Using GPAW with LDA, the effective electron mass is calculated for one of 9 crystals of space group P3m1 after another, until one comes within 0.010 mₑ of 0.240 mₑ. Before these calculations, all structures had been relaxed with PBEsol.

Here are the candidates together with their minimum direct gap, as found in earlier calculations.

```
candidate   minimum direct gap (eV)
Zn2Be2SeS3                     2.78
ZnSiN2                         0.85
Zn3CdTe4                       0.76
Be3Cd3SeS5                     1.47
Zn3Cd3SeS5                     1.05
ZnPbSe2                        1.24
Cd2SeS                         0.47
MgZn3O4                        1.15
ZnPb3Se2S2                     1.36
```

As a guide, earlier results show that crystals of space group P3m1 with a larger minimum direct gap mostly have a larger effective electron mass.

First up is Zn3CdTe4, with a result of 0.069 mₑ.

That is too low, so the next candidate has a larger minimum direct gap: Be3Cd3SeS5, with 1.47 eV. It gives 0.208 mₑ.

Too low. Moving to a larger minimum direct gap, the next choice is Zn2Be2SeS3 (2.78 eV), which yields 0.236 mₑ.

With 0.236 mₑ, Zn2Be2SeS3 meets the target of 0.240 mₑ, after three runs.